We want a crystal with a formation energy of -0.202 eV/atom, to within 0.040 eV/atom, from a list of 9 crystals that contain titanium. The calculations, with PET-OMAD-S in UPET 0.3.1, go one candidate at a time.

Here is the volume per atom for each candidate, as found in earlier calculations.

```
candidate     structure  volume per atom (Å³)
Ti2CN              Cmmm                   9.6
Zr2Hf3TiC3N3       P31m                  11.7
TiGe3            I4/mmm                  16.4
Ti2NbAl10W3        P4mm                  15.2
Ti3Ta3Cu2Ru4      P-3m1                  14.7
Ti3WSi5Ge3           P2                  14.2
HfTi2MoC4          C2/m                  10.5
Ti3P2Se3          P-62m                  17.4
TiTa2WSi4Ge4       C222                  14.7
```

In earlier results for crystals that contain titanium, the volume per atom and the formation energy have mostly risen together, so that a larger volume per atom meant a higher formation energy. The search follows this trend. For Ti3WSi5Ge3, tried first, the formation energy is -0.509 eV/atom. Too low, so we move to a larger volume per atom. The choice is TiGe3, whose volume per atom is 16.4 Å³, and its result is -0.169 eV/atom. The value now falls within the accepted range around the target, so this is the crystal the search was after.